**On the biaxial strain in the (001) plane required for a prescribed in-plane stress of ScFeAu2O4 (C2/m)**

For ScFeAu2O4 (C2/m), the biaxial strain in the (001) plane is sought that yields an in-plane stress of 2.338 GPa, with a tolerance of 0.200 GPa. Answers are obtained from r2SCAN calculations carried out with VASP 6.6.1. Calculations could be carried out only at -1, -0.5, +0.5 and +1 %.

The first run, at -1 %, gives -2.402 GPa.

The value obtained so far is too low. Since more stretching needs more tensile stress, the next run used -0.5 %, which gave -1.174 GPa.

The straight line through the preceding two runs meets the target at roughly +0.93 %. At the nearest available setting, +1 %, the result is 2.207 GPa.

This falls within the tolerance, and the search is accordingly concluded.